**Matching a target band gap within a set of crystals that contain oxygen**

Among 11 crystals that contain oxygen, one with a band gap of 10.5 eV, within 0.2 eV, was searched for by calculating candidates one by one with DSH in VASP. Structural relaxation had been carried out beforehand with HSE06.

For every candidate, the mean atomic mass is available beforehand, as listed below.

```
candidate         structure  mean atomic mass (u)
La2ScAlO6               R-3                 44.58
SiGeO4                F-43m                 27.45
TiSiO4                F-43m                 23.32
SiO2                 C222_1                 20.03
YAlO3      cubic perovskite                 32.78
HfSiO4             I4_1/amd                 45.10
LiNb2AgO6                R3                 39.66
Ca2SiO4              I4/mmm                 24.61
In2O3                  R-3c                 55.53
LaYAl2O6             P4/mmm                 37.78
ZnSnO3                  R3c                 46.42
```

In earlier results for crystals that contain oxygen, those with a higher mean atomic mass were mostly found to have a smaller band gap, and the candidates were selected accordingly.

For LiNb2AgO6, the first candidate, the calculated band gap is 4.8 eV. The result falls short of the target. Moving to a lower mean atomic mass, we calculated SiO2 (20.03 u) and obtained 10.6 eV. Accordingly, this is the crystal being sought, found after two runs.